Finding the strain along [11-20] under uniaxial stress at which ZrRuN2 (R-3m) reaches a target minimum direct gap

The question here is at which strain along [11-20] under uniaxial stress the minimum direct gap of ZrRuN2 (R-3m) reaches 0.719 eV, within 0.001 eV. Calculations with PBEsol in Quantum ESPRESSO are used to answer it. Within this work, runs are possible at -3, -1.5, 0, +1.5 and +3 % and at no other settings.

Starting at +1.5 %, the calculation gives 0.722 eV. One run does not reveal in which direction a lower value lies, so a second run is made at 0 %. The result is 0.719 eV. With this value inside the tolerance, the search is complete after two runs.